### Crystals of two elements screened for a given Young's modulus

The Young's modulus was to come to 39.25 GPa, within 2.00 GPa, for one of 8 crystals of two elements. The candidates were calculated singly with PET-OMat-S+D3(BJ) in UPET.

Earlier calculations had already given the volume per atom of every candidate. These values are listed below.

```
candidate    structure  volume per atom (Å³)
WS2           P6_3/mmc                 17.63
Mg3Bi2           P-3m1                 27.24
CaH2          fluorite                 12.81
CsF           P6_3/mmc                 33.15
CdAs2           I4_122                 24.98
SnC        zinc blende                 16.03
Mg3Sb2           P-3m1                 25.25
InSe             P-6m2                 29.29
```

The candidates were ordered using earlier results for crystals of two elements: in those, a larger volume per atom mostly meant a lower Young's modulus.

The calculation for SnC, taken first, gave 217.52 GPa.

Since the value exceeded the target, CsF, with its larger volume per atom of 33.15 Å³, was taken next, giving 9.46 GPa.

From the last two results, a linear estimate placed the target near a volume per atom of 30.70 Å³. The candidate closest to this, InSe with 29.29 Å³, gave 38.19 GPa.

This was the crystal that was sought, and the search stopped after three runs.